Mean nearest-neighbour distance of Si3Ge3N8 (Pm) as a function of share of Ge replaced by C: locating a target value

Using VASP with r2SCAN, a series of runs is made to locate the share of Ge replaced by C at which the mean nearest-neighbour distance of Si3Ge3N8 (Pm) matches 1.771 Å to within 0.010 Å. Calculations can be run only at the following settings: 0, 33.3, 66.7 and 100 %.

The first run, at 66.7 %, gives 1.602 Å.

Too low so far. A second run, needed to establish the direction, is made at 0 % and returns 1.765 Å. That lies within tolerance of the target of 1.771 Å, and the search stops after two runs.